For BiSbS3 (R3m), we search for the share of S replaced by Se that brings the lattice parameter c to 28.327 Å. A result within 0.050 Å counts as a match. The method is PET-OMat-S+D3(BJ), and the program is UPET 0.3.1. The runs are limited to 0, 33.3, 66.7 and 100 %.

The first result, at 33.3 %, is 27.752 Å. The value is too low. With only one run, we do not know which direction helps. We try 66.7 % next and get 28.160 Å.

The last change was in the right direction. It was not enough, so we go on to 100 %. This gives 28.349 Å. This is within the tolerance of the target, so the search ends.